Which biaxial strain in the (001) plane gives ZrHf3O8 (P-42m) a band gap of 4.249 eV within 0.010 eV? Calculations with PBEsol in VASP 6.6.1 answer this. Calculations are available only at -0.5, 0, +0.5 and +1 %.

The search begins at 0 %, with a result of 4.359 eV.

With the value too high and only one point so far, the next calculation is placed at +0.5 %, which yields 4.250 eV.

With the result this close to 4.249 eV, within the tolerance, no further runs are needed. The search took two runs.